## Using biaxial strain in the (010) plane to adjust the mean nearest-neighbour distance of TaNbN2 (Pmm2)

The question is this. At which biaxial strain in the (010) plane does the mean nearest-neighbour distance of TaNbN2 (Pmm2) reach 2.219 Å, within 0.002 Å? We answer it with calculations using PET-OMat-S in UPET. The choice is restricted. Runs are possible at -1, 0, +1 and +2 %, and not at values in between.

At 0 %, the starting point, the value comes out as 2.231 Å. Here the result is too high. Since stretching a crystal usually moves its atoms apart, we can tell where to look rather than guess. The next run uses −1 %, and it yields 2.218 Å. We are now within the tolerance, and the search is complete.